My target is a minimum direct gap of 1.42 eV for SrAlSiH (P3m1), with a tolerance of 0.01 eV. I vary the biaxial strain in the (0001) plane and calculate each setting with PBEsol in GPAW. Runs are possible only at -2.25, -1.5, -0.75 and 0 %, so the answer has to come from these settings.

At 0 % I get 1.29 eV. First run: extreme setting, value too low. Remaining settings lie on one side. Run at -0.75 % gives 1.33 eV. Fitting a line to the last two runs puts the target at about -2.44 %, so I went to -2.25 % as the nearest setting. It gives 1.42 eV. This result lies within the tolerance, and I ended the search at this point.